Our search covers 13 crystals of two elements. The target is a minimum direct gap of 5.4 eV with a tolerance of 0.1 eV. Each step is one calculation with LDA in CP2K. The mean atomic mass is already known for every candidate. It is listed below.

| candidate | structure | mean atomic mass (u) |
|---|---|---|
| V2O5 | P2_1/m | 25.98 |
| BN | NiAs type | 12.41 |
| Cu2Se | Pn-3m | 68.69 |
| SiC | R-3m | 20.05 |
| InTe | P-6m2 | 121.21 |
| Ge5Sn | P2_1 | 80.31 |
| ZnO | P4_2/mnm | 40.69 |
| Si2C3 | I-4m2 | 18.44 |
| GaS | R-3m | 50.89 |
| GaSe | P-6m2 | 74.35 |
| CuCl | wurtzite | 49.50 |
| SiGe2 | P-3m1 | 57.78 |
| TiO2 | Pbcn | 26.62 |

In earlier results for crystals of two elements, crystals with a higher mean atomic mass mostly show a smaller minimum direct gap. The choice of candidate follows this trend. The first candidate is Ge5Sn, which gives 0.4 eV. Too low. To bring the value up, we move to a lower mean atomic mass. The next candidate is Si2C3 with 18.44 u, and it gives 1.6 eV. We are below the target, so the next crystal should have a lower mean atomic mass. BN fits, with 12.41 u, and gives 5.4 eV. The result lies within the tolerance, so we have found the crystal we wanted after three runs.